The goal is a mean nearest-neighbour distance of 2.1055 Å, with a tolerance of 0.0400 Å, among 13 crystals of space group P3m1. We work through them one by one with SevenNet-0 calculations in SevenNet. For each candidate the mean atomic mass is already available, as listed below.

| candidate | mean atomic mass (u) |
|---|---|
| Al3BN4 | 18.5 |
| Ge7Sn | 78.4 |
| GaInN2 | 53.1 |
| LiAlO2 | 16.5 |
| Al3Sb2As | 66.6 |
| In3TlSb4 | 129.5 |
| AlIn2SbAs2 | 88.0 |
| Fe6Si3Ge2Sn | 56.9 |
| InBP2 | 46.9 |
| Al2Ga3InAs6 | 69.0 |
| AlGa3Sb4 | 90.4 |
| TaSi2C3 | 45.5 |
| TiVMoN3 | 39.5 |

We can lean on what is known for crystals of space group P3m1. There, those with a higher mean atomic mass have mostly shown a larger mean nearest-neighbour distance, and this guides the choice.

The first candidate is Ge7Sn, which gives 2.5167 Å. The result is above the target, so we pick a crystal with a lower mean atomic mass, namely TaSi2C3 at 45.5 u, and get 1.9315 Å. Using a straight line through the two latest results, we'd want a mean atomic mass of about 55.3 u. Among those left, Fe6Si3Ge2Sn is nearest at 56.9 u, and its result is 2.4022 Å. If we draw a straight line through the last two points, the target sits at a mean atomic mass near 49.7 u. The closest remaining candidate is InBP2, at 46.9 u, which gives 2.1158 Å. This result falls within the tolerance, which makes this crystal the one being looked for.